Lattice parameter c of HfN (rock salt) as a function of share of N replaced by C

We sought the share of N replaced by C at which the lattice parameter c of HfN (rock salt) reaches 4.606 Å within 0.006 Å, using PET-OMat-S calculations in UPET 0.3.1. Calculations are available only at the following settings: 0, 33.3, 66.7 and 100 %.

The first run, at 0 %, gives 4.534 Å. The first run used the extreme setting and returned a value that was too low. This left settings on a single side of it, of which 66.7 % was tried next. The result was 4.606 Å. This agrees with the target of 4.606 Å within the tolerance, and the search ends after two runs.